The goal here is to find, among 13 crystals that contain phosphorus, one with a maximum zone-centre phonon frequency without LO shift of 328.0 cm⁻¹, within 4.0 cm⁻¹. Candidates were calculated one after another with GFN1-xTB in tblite.

For reference, here is the mean nearest-neighbour distance of every candidate, taken from previous calculations.

```json
[
  {"candidate": "Al6SbAsP4", "structure": "C222", "mean nearest-neighbour distance (Å)": 2.40},
  {"candidate": "In5As3P2", "structure": "Cm", "mean nearest-neighbour distance (Å)": 2.60},
  {"candidate": "Al5GaAs3P3", "structure": "P3m1", "mean nearest-neighbour distance (Å)": 2.40},
  {"candidate": "Ga4SbAs2P", "structure": "Cm", "mean nearest-neighbour distance (Å)": 2.48},
  {"candidate": "In3AsP2", "structure": "P-4m2", "mean nearest-neighbour distance (Å)": 2.59},
  {"candidate": "Al4GaAsP4", "structure": "R3m", "mean nearest-neighbour distance (Å)": 2.40},
  {"candidate": "Al3Ga3As5P", "structure": "P3m1", "mean nearest-neighbour distance (Å)": 2.43},
  {"candidate": "Al4As3P", "structure": "Pc", "mean nearest-neighbour distance (Å)": 2.39},
  {"candidate": "In8AsP7", "structure": "R3", "mean nearest-neighbour distance (Å)": 2.56},
  {"candidate": "Ga2In3P5", "structure": "R3m", "mean nearest-neighbour distance (Å)": 2.49},
  {"candidate": "In4SbAsP2", "structure": "Cm", "mean nearest-neighbour distance (Å)": 2.61},
  {"candidate": "Al6AsP5", "structure": "C222", "mean nearest-neighbour distance (Å)": 2.40},
  {"candidate": "AlB3P2N2", "structure": "Cm", "mean nearest-neighbour distance (Å)": 1.76}
]
```

Among crystals that contain phosphorus, a larger mean nearest-neighbour distance has mostly gone with a lower maximum zone-centre phonon frequency without LO shift in earlier results, and the search uses this.

Starting with In5As3P2, the calculated maximum zone-centre phonon frequency without LO shift is 338.1 cm⁻¹. Since the value is too high, the next candidate should have a larger mean nearest-neighbour distance. That is In4SbAsP2, at 2.61 Å, and it yields 327.8 cm⁻¹. That matches the target of 328.0 cm⁻¹, and the search ends with this crystal.